## A survey of crystals that contain oxygen for a prescribed band gap

The aim here is to identify, among 11 crystals that contain oxygen, a crystal whose band gap equals 4.288 eV within 0.200 eV. Candidates are calculated one after another with r2SCAN+D3(BJ) in GPAW 26.7.0. These calculations start from structures that had already been relaxed with PBE. The table below gives the mean atomic mass of every candidate, which is known in advance.

| candidate | structure | mean atomic mass (u) |
|---|---|---|
| BaSnO3 | cubic perovskite | 60.81 |
| AgBiO2 | Pmc2_1 | 87.21 |
| NaCuO | half-Heusler | 34.18 |
| MgZnO2 | P3m1 | 30.42 |
| GaCuO2 | P6_3/mmc | 41.32 |
| Si3GeO8 | C2/m | 23.74 |
| K2SnH6O6 | R-3 | 19.93 |
| NaLi7O4 | P-43m | 11.30 |
| SiO2 | R32 | 20.03 |
| InCuO2 | P6_3/mmc | 52.59 |
| AlInO3 | R3c | 37.96 |

In earlier results for crystals that contain oxygen, the mean atomic mass and the band gap mostly move in opposite directions, those with a higher mean atomic mass having a smaller band gap. This serves as a guide to the choice. GaCuO2 is calculated first and gives 1.023 eV. Since the value falls short of the target, the next candidate should have a lower mean atomic mass. The choice falls on K2SnH6O6 (19.93 u), which gives 4.279 eV. This crystal is therefore the one sought, and the search ends.